At which pressure does the Debye temperature of CoSi2 (fluorite) come to 555 K, within 1 K? This is determined here by calculations with PBEsol, carried out in Quantum ESPRESSO. Only the settings 0, 1.5, 3 and 4.5 GPa were available for the runs.

We start at 0 GPa, where the calculation yields 544 K. The opening run sat at one end of the available settings, and the value it produced was too low. The remaining candidates all lie on one side, so 3 GPa comes next. Its result is 552 K. A linear estimate from the last two results places the target near 4.1 GPa, so the next run is at 4.5 GPa, the closest available setting. It yields 556 K. The value is close enough to the target, and the search ends after three runs.